A search of crystals of space group P4/mmm for a given formation energy

Among 12 crystals of space group P4/mmm, one with a formation energy of -0.7347 eV/atom, within 0.0900 eV/atom, is sought. Calculations use PBEsol in Quantum ESPRESSO 7.5, one candidate per run.

The candidates and their mean nearest-neighbour distances, from earlier calculations:

```
candidate      mean nearest-neighbour distance (Å)
InAuPd6                                       2.78
VPt                                           2.67
CoHgPb2O4                                     2.17
Ba2Ca2Zn3HgO8                                 2.13
PtW2Ge5                                       2.74
CoNiO2                                        2.05
CoSi2                                         2.33
FeNiPt2                                       2.63
Li2TaNbO6                                     2.12
Al4CuIr5                                      2.55
BaSrNb2O6                                     2.18
SrNiCO2                                       2.05
```

Earlier results for crystals of space group P4/mmm show that those with a larger mean nearest-neighbour distance mostly have a higher formation energy. This guides the choice of the next candidate.

The first candidate is VPt, with a formation energy of -0.5832 eV/atom.

FeNiPt2 follows, chosen for its smaller mean nearest-neighbour distance of 2.63 Å. Result: -0.2014 eV/atom.

The rule of thumb fails for FeNiPt2: its result is further from the target. Factors besides mean nearest-neighbour distance play a part. Al4CuIr5 follows, chosen for its smaller mean nearest-neighbour distance of 2.55 Å. Result: -0.7216 eV/atom.

The target is met within the tolerance, and this crystal ends the search.